Among 10 crystals of space group P-3m1, I looked for one with a shear modulus of 112.17 GPa, within 4.00 GPa. I calculated the shear modulus with SevenNet-0 in SevenNet 0.13.0, one candidate at a time. Here are the candidates with their mean nearest-neighbour distance, as found in earlier calculations:

```
candidate,mean nearest-neighbour distance (Å)
Mg3As2,2.687
ZrHfMo4N6,2.212
K2Si2Sn2O7,1.922
Fe8CoNi3,2.390
Sc2GaN3,2.204
Mg3Sb2,2.910
Zr2NbCN2,2.285
Mg3P2,2.588
YSc2N3,2.309
WMoN2,2.192
```

I chose candidates using a trend from earlier results for crystals of space group P-3m1. Within this group, a larger mean nearest-neighbour distance is mostly accompanied by a lower shear modulus.

I started with Fe8CoNi3, whose shear modulus came out as 67.66 GPa. The result was below the target, so the next run was WMoN2, with its smaller mean nearest-neighbour distance of 2.192 Å. It gave 128.49 GPa. Following a straight line through the last two results leads to a mean nearest-neighbour distance of about 2.245 Å. I ran ZrHfMo4N6, the nearest remaining candidate at 2.212 Å, and obtained 109.70 GPa. With this result within the tolerance, the search is over after three runs, and this is the crystal I was after.